## Search among crystals that contain lutetium for a crystal with a specified minimum direct gap

Among 12 crystals that contain lutetium, the aim was to find one with a minimum direct gap of 2.040 eV within 0.100 eV. The minimum direct gap was calculated for one candidate at a time with PBEsol in VASP 6.6.1. Values of the mean nearest-neighbour distance from earlier calculations are given for all candidates in the table that follows.

```
candidate	structure	mean nearest-neighbour distance (Å)
LuBS3	R-3c	1.9839
NaLuS2	R-3m	2.7202
NaLuCo4O8	F-43m	1.9350
Lu3AlO6	Pm	2.0393
LuVO4	I4_1/amd	1.7927
CaLuScTe2Se2	P2/m	2.7768
LaLu2YO6	Pm	2.2269
LuScSi2O7	C2/c	1.7261
CsLuS2	P6_3/mmc	2.8661
K2LaLuTe4	C2/m	3.1618
Rb2LuYMg8Sb8	C2/m	2.9071
LuAgSeO	I4_1md	2.2893
```

For crystals that contain lutetium, previous results indicated that a larger mean nearest-neighbour distance was mostly accompanied by a smaller minimum direct gap. This trend was used to choose the next candidate.

Starting with LuBS3, we obtained 2.353 eV. As the last result was too high, the search moved to a larger mean nearest-neighbour distance and took LaLu2YO6 (2.2269 Å), giving 3.531 eV. With LaLu2YO6, the value departed from the target, contrary to the guide. Since the mean nearest-neighbour distance was evidently not the only influence, more candidates were tried. The next candidate, CaLuScTe2Se2, was chosen for its larger mean nearest-neighbour distance of 2.7768 Å, because the previous value was too high. It gave 0.443 eV. The value was below the target. A crystal with a smaller mean nearest-neighbour distance, LuAgSeO at 2.2893 Å, was calculated next and yielded 2.006 eV. This crystal was therefore the one sought, and the search ended.